Which of the crystals of space group P-43m has the wanted Debye temperature

The task is to find a crystal with a Debye temperature of 767.0 K, within 20.0 K, among 11 crystals of space group P-43m. Each candidate is calculated separately with PBE in VASP. Earlier calculations give the mean nearest-neighbour distance of every candidate. These values are collected in the following table.

```
candidate,mean nearest-neighbour distance (Å)
Al4Sb3As,2.59
GaAl3N4,1.91
Zr4Co4Sb3P,2.58
Al3InAs4,2.51
Al3InP4,2.41
Al4Sb3P,2.54
GaB3P4,2.06
NaLi4Ag3S4,2.61
Li3SbS4,2.44
Si3SnC4,1.95
Ga3BAs4,2.29
```

Among crystals of space group P-43m, a larger mean nearest-neighbour distance has in earlier results mostly gone together with a lower Debye temperature. The search draws on this tendency.

1. The first candidate is Al3InP4. Its Debye temperature comes out as 443.2 K.
2. Too low a result points to a crystal with a smaller mean nearest-neighbour distance. The choice is GaB3P4, with 2.06 Å. It yields 779.1 K.

The result falls within the tolerance around the target. This crystal is therefore the one looked for, found after two runs.